Question: which of these 13 crystals of space group Pm-3m reaches a mean nearest-neighbour distance of 2.6726 Å, within 0.0400 Å? We answer it with LDA in Quantum ESPRESSO, one candidate per run.

We already know the mean atomic mass of all candidates. The table gives it.

| candidate | mean atomic mass (u) |
|---|---|
| La4As3P | 101.42 |
| Y4As3P | 76.42 |
| Al4AsP3 | 34.47 |
| Sc3AlC | 34.77 |
| La3InN | 109.11 |
| Sc3AuN | 69.17 |
| BaB6 | 28.88 |
| Mg4Se3O | 43.77 |
| Mn3GaN | 49.71 |
| SnPb3Te4 | 156.34 |
| As | 74.92 |
| K3ClO | 33.75 |
| TiV3N4 | 32.09 |

We use a trend from earlier results. In crystals of space group Pm-3m, a higher mean atomic mass usually comes with a larger mean nearest-neighbour distance.

We start with La4As3P. Its mean nearest-neighbour distance comes out as 3.0180 Å. Too high. We move to a lower mean atomic mass and choose As, whose mean atomic mass is 74.92 u. The result is 2.6792 Å. For As we get 2.6792 Å. This is close enough to 2.6726 Å, so we stop here.